## SrSnO3 (Imma): finding the biaxial strain in the (001) plane that gives the wanted volume per atom

I looked for the biaxial strain in the (001) plane that gives SrSnO3 (Imma) a volume per atom of 13.40 Å³, allowing 0.03 Å³ either way. The calculations use PBE in GPAW. The available runs cover -1.5, -0.75, 0, +0.75 and +1.5 % and nothing in between.

The run at 0 % comes out at 13.69 Å³.

At this point the value was too high, and it is known that stretching a crystal usually gives it more volume. Following that, I tried -0.75 %, which gave 13.55 Å³.

The linear estimate from the last two points is -1.55 %. I take -1.5 % as the nearest available setting. It gives 13.41 Å³.

That is within the tolerance, so I ended the search here after three runs.